# Finding the biaxial strain in the (0001) plane that gives Mo2Se3S (P-3m1) a chosen mean nearest-neighbour distance

For Mo2Se3S (P-3m1), what biaxial strain in the (0001) plane gives a mean nearest-neighbour distance of 2.496 Å within 0.001 Å? Calculations with PET-OMat-S+D3(BJ), done in UPET 0.3.1, will tell us. The available settings are -1.6, -0.8, 0, +0.8 and +1.6 %. Any answer therefore has to be one of these values.

The first run, at 0 %, gives 2.484 Å. The result so far is too low. Since stretching a crystal usually moves its atoms apart, the next setting should lie on the side that corrects this, so we ran +1.6 %, which gave 2.495 Å. The value is within the tolerance, which completes the search after two runs.